**Finding the biaxial strain in the (0001) plane that gives HfZn2SnO6 (R3) a wanted minimum direct gap**

At which biaxial strain in the (0001) plane does the minimum direct gap of HfZn2SnO6 (R3) reach 4.544 eV, within 0.020 eV? To answer this, calculations with HSE06@PBE in GPAW 26.7.0 are run at several settings. The structures used here were not relaxed with the same method but had been relaxed beforehand with PBEsol. For this question we are restricted to runs at -2, -1, 0, +1 and +2 %.

The first run, at +1 %, gives 4.466 eV. So far the value is below the target. To learn which way to go, we make a second run at 0 %, and it returns 4.551 eV.

The result is close enough to the target value of 4.544 eV to fall within the tolerance, and the search is complete after two runs. If we interpolate between the calculated points, the value of exactly 4.544 eV corresponds to roughly +0.08 %.